The question is which of 13 crystals with the Heusler structure that contain palladium has a net spin moment per atom of 1.12 μB, within 0.01 μB. I answer it by calculating the candidates one after another with PBEsol in VASP 6.6.1.

Earlier calculations already provide the density of states near the Fermi level of each candidate. I list these values here.

```
candidate  DOS within 0.2 eV of the Fermi level (states/eV per atom)
MnCuPd2                                                         0.26
FePd2Ir                                                         1.47
MnPd2Sb                                                         0.44
LiMnPd2                                                         0.29
MnPd2Ge                                                         0.50
FePd2Rh                                                         1.38
MnGaPd2                                                         0.49
MnPd2As                                                         0.38
AgPd2Ru                                                         1.05
FeCoPd2                                                         1.57
FePd2Pt                                                         0.84
MnAlPd2                                                         0.47
MnPd2Sn                                                         0.47
```

Earlier results for crystals with the Heusler structure that contain palladium show that those with a higher density of states near the Fermi level mostly have a smaller net spin moment per atom, and I used this to guide my choice. First I calculated FePd2Ir, and the net spin moment per atom is 0.84 μB. Since the result is too low, I moved to MnPd2Ge, whose density of states near the Fermi level is lower at 0.50 states/eV per atom. The result is 1.01 μB. The value is too low. So the next pick is MnCuPd2, whose density of states near the Fermi level is lower, at 0.26 states/eV per atom. It gives 1.12 μB. This crystal meets the target of 1.12 μB, and I stopped the search here.